For Cu2Ag3AuSn2 (Pm), the biaxial strain in the (010) plane is sought at which the mean nearest-neighbour distance equals 2.735 Å within 0.001 Å. All runs use PBEsol in VASP 6.6.1. Calculations are available only at the following settings: -1.5, 0, +1.5 and +3 %.

Starting at 0 % yields 2.762 Å.

Too high, and with only one point the trend is unknown. A run at -1.5 % gives 2.764 Å.

The last step went the wrong way, so the next run is on the other side, at +1.5 %. It gives 2.751 Å.

The direction was right but the step too small. At +3 %, further on, the result is 2.735 Å.

Here the result is close enough to 2.735 Å to fall within the tolerance, which ends the search.